Searching crystals of space group I4/mmm that contain tin for a target Young's modulus

The task is to find, among 8 crystals of space group I4/mmm that contain tin, one with a Young's modulus of 40 GPa (within 6 GPa). Candidates are calculated one by one using PBE in the unnamed plane-wave code. From earlier calculations, we already know the formation energy of every candidate. The table lists them.

```
candidate,formation energy (eV/atom)
Y2InSn5,-0.441
SnPb6Se7,-0.549
Ba3Sn2O7,-2.269
YScSn,-0.664
KLaZrSnO6,-2.646
Ba4Zr2SnPbO12,-2.603
Ba4ZrTiSn2O12,-2.682
CuAgSn,0.044
```

We can use a trend seen before in crystals of space group I4/mmm that contain tin: a higher formation energy mostly comes with a lower Young's modulus. It points to the next candidate.

We start with Y2InSn5 and get 52 GPa. Since the result is too high, we turn to CuAgSn, which has a higher formation energy (0.044 eV/atom). It gives 39 GPa. This is the crystal we were looking for, so the search stops here.